**Biaxial strain in the (010) plane needed for a chosen minimum direct gap in Mg2SiGeN4 (Pc)**

At what biaxial strain in the (010) plane does the minimum direct gap of Mg2SiGeN4 (Pc) reach 4.30 eV, within 0.01 eV? Calculations with r2SCAN in VASP were used to find out. Structures were relaxed with PBEsol first, and the properties were then calculated on those fixed structures with a different method. Calculations are available only at the following settings: -0.75, 0, +0.75 and +1.5 %.

At 0 %, the starting point, the result is 4.26 eV.

Too low so far, and one point is not enough to choose a direction. The second run, at -0.75 %, gives 4.30 eV.

The search is finished: the result lies within the tolerance, reached in two runs.